The task was to identify which of 13 crystals of space group P3 has a minimum direct gap of 3.66 eV within 0.10 eV. The minimum direct gap was computed successively for individual candidates with PBE in GPAW. As a starting point, the table below lists the formation energy of each candidate as obtained in earlier calculations.

```
candidate  formation energy (eV/atom)
Si3GeO8                         -2.39
ZrSiGe2O8                       -2.24
SiGe2SnO8                       -1.75
TiSi2CO8                        -2.30
Si5Ge7                           0.04
HfSiGe2O8                       -2.23
Si2GeCO8                        -1.90
K3S2O                           -1.02
SiGe2PbO8                       -1.54
K4TaSbO6                        -1.85
Si5SnPbC5                        0.35
Si5GeSnC5                        0.12
Si2SnCO8                        -1.88
```

The choice of candidates was guided by earlier results for crystals of space group P3, in which a higher formation energy mostly goes with a smaller minimum direct gap.

1. For SiGe2PbO8, the first candidate, the calculation yields 1.79 eV.
2. As the result falls short of the target, we turned to a crystal with a lower formation energy, namely TiSi2CO8 (-2.30 eV/atom), which yields 3.84 eV.
3. Fitting a straight line to the last two points, the target corresponds to a formation energy near -2.23 eV/atom. HfSiGe2O8, at -2.23 eV/atom, is the nearest candidate left and yields 3.61 eV.

With the tolerance met, this crystal is identified as the one sought.